Runs with BLYP in SIESTA 5.4.2 determine the strain along [11-20] under uniaxial stress at which Sc2O3 (P-3m1) has a minimum direct gap of 3.825 eV, within 0.006 eV. The crystal structures come from an earlier relaxation with a different method, PBEsol. Runs are possible at 0, +1.2, +2.4 and +3.6 % only.

The initial setting is 0 %, and the result is 3.887 eV. The first result, from a setting at the end of the range, lies above the target. The remaining settings all lie on one side, and the search picks +2.4 % from them. This run returns 3.788 eV. By a linear estimate from the last two runs, the target lies at about +1.5 %. At the nearest setting, +1.2 %, the result is 3.826 eV. This meets the target of 3.825 eV within the tolerance, so no further run follows.